### Reaching a target band gap in RbNbO3 (Amm2) by adjusting the biaxial strain in the (001) plane

For RbNbO3 (Amm2), the aim is a band gap of 2.23 eV, within 0.01 eV. The biaxial strain in the (001) plane is varied, and each setting is calculated with PBEsol in VASP 6.6.1. No settings other than -4.5, -3, -1.5 and 0 % can be run.

A first run at 0 % gives 2.14 eV. The opening run, at an outermost setting, returned a value below the target. All remaining candidates lie on one side of it. The search continues with -3 %, which gives 2.19 eV. Drawing a straight line through the two latest points places the target near -5.4 %. The run is made at -4.5 %, the nearest available setting, and gives 2.23 eV. This meets the target of 2.23 eV within the tolerance. Three runs were needed in total.